**Search among films that contain lithium for a target ionisation energy**

Calculations with PBEsol in Quantum ESPRESSO are made for one candidate at a time, to find which of 15 films that contain lithium has an ionisation energy of 8.3 eV within 0.2 eV.

The candidates are listed below together with their mean nearest-neighbour distance, taken from earlier calculations.

| candidate | crystal structure | film | mean nearest-neighbour distance (Å) |
|---|---|---|---|
| CaLiN(010) | Pnma | 3.6 Å | 2.02 |
| Li2MgPb(0001) | P6_3/mmc | 4.3 Å | 2.77 |
| Li3Al3Br2F10(110) | – | 9 Å, Br at the surface | 1.79 |
| Li2CdSiO4(100) | C2/m | 4.8 Å | 1.87 |
| LiTaO3(100) | Cmcm | 9.9 Å | 1.89 |
| LiNbO3(0001) | R-3 | 14.2 Å | 1.92 |
| Li3N(11-20) | P6/mmm | 12.6 Å | 1.95 |
| BaLiTeF(100) | P4/nmm | 6.7 Å | 2.59 |
| Li4NF(001) | I4_1/a | 9.8 Å | 1.90 |
| Li2FeCoO4(010) | C2/m | 5.6 Å | 1.90 |
| BaLi4P2(110) | I4_1/amd | 6.6 Å | 2.55 |
| Li3Al3Cl2F10(110) | – | 9 Å, Cl at the surface | 1.77 |
| Li2NbBiO6(11-20) | R-3 | 10.4 Å | 1.95 |
| Li2TiF6(001) | P4_2/mnm | 17.8 Å | 1.89 |
| Li2O(111) | – | 13 Å, Li at the surface | 1.98 |

Earlier results for films that contain lithium show that a larger mean nearest-neighbour distance mostly goes with a lower ionisation energy. This is used to guide the choice.

Li2MgPb(0001) is calculated first and yields 2.8 eV. Too low a value is obtained, so the search moves to a smaller mean nearest-neighbour distance. For Li2O(111), with 1.98 Å, the result is 4.0 eV. The result falls short of the target, and a candidate with a smaller mean nearest-neighbour distance is therefore chosen, namely Li3Al3Cl2F10(110) (1.77 Å). It yields 8.2 eV. With this result, the search is concluded. This crystal meets the target.